Problem: which of 8 crystals of three elements has a net spin moment per atom of 0.42 μB within 0.03 μB? The net spin moment per atom is calculated one candidate at a time with PBE+U in GPAW 26.7.0. Structures: relaxed with PBE prior to these calculations.

Earlier calculations give the following values of density of states near the Fermi level for the candidates.

<table>
<tr><th>candidate</th><th>structure</th><th>DOS within 0.2 eV of the Fermi level (states/eV per atom)</th></tr>
<tr><td>LiCoO2</td><td>P4/mmm</td><td>0.242</td></tr>
<tr><td>V3C2F</td><td>P-4m2</td><td>0.237</td></tr>
<tr><td>TaRuO4</td><td>Cmmm</td><td>0.554</td></tr>
<tr><td>VWO4</td><td>Cmmm</td><td>0.226</td></tr>
<tr><td>Co2TeO</td><td>C2/m</td><td>0.386</td></tr>
<tr><td>VWO4</td><td>I-4m2</td><td>0.361</td></tr>
<tr><td>MgCuO2</td><td>R-3m</td><td>0.753</td></tr>
<tr><td>CaVO3</td><td>cubic perovskite</td><td>0.272</td></tr>
</table>

In earlier results for crystals of three elements, the net spin moment per atom mostly falls as the density of states near the Fermi level rises: a higher density of states near the Fermi level goes with a smaller net spin moment per atom. The candidates are chosen accordingly. Starting with TaRuO4, the calculated net spin moment per atom is 0.15 μB. The result falls short of the target. The next candidate has a lower density of states near the Fermi level: VWO4 (I-4m2) (0.361 states/eV per atom), giving 0.43 μB. This crystal is the one sought, and the search ends after two runs.